We now use CP2K and LDA to find out at what pressure the effective electron mass of GaB3P2N2 (Pmm2) comes to 0.472 mₑ, allowing a tolerance of 0.005 mₑ. These calculations start from crystal structures that had been relaxed with another method, namely rVV10. Runs are possible at 0, 2, 4 and 8 GPa, and at no other settings in between or beyond these.

Starting at 4 GPa, we obtain 0.442 mₑ. That is too low, and a single run cannot tell us which way to go, so we make a second run at 8 GPa. It gives 0.407 mₑ.

Using a linear estimate based on the last two runs, the target should lie at about 0.6 GPa. We try 0 GPa, the nearest available setting, which gives 0.502 mₑ. A straight line through the last two runs reaches the target at about 2.5 GPa. The nearest setting available is 2 GPa, which gives 0.470 mₑ. That falls within the tolerance, and the search is complete.